The goal is to find the biaxial strain in the (001) plane at which the minimum direct gap of Hf2SiSnO8 (I-4m2) comes to 3.520 eV, give or take 0.010 eV. The tool for this is LDA, run in SIESTA 5.4.2. Runs were possible at a fixed set of values, namely -3, -1.5, 0, +1.5 and +3 %.

The first run, at 0 %, gives 3.443 eV. That is too low. A single run does not show which way to go, so a second run follows at +3 %. It gives 3.318 eV. Following a straight line through the last two points leads to about −1.8 %. The nearest setting on offer is −1.5 %, and it yields 3.491 eV. The last step went the right way, but not far enough. The next run goes further, to −3 %, and gives 3.526 eV. That is within the tolerance, so the search ends here. Interpolating between the calculated points gives about −2.74 % for exactly 3.520 eV.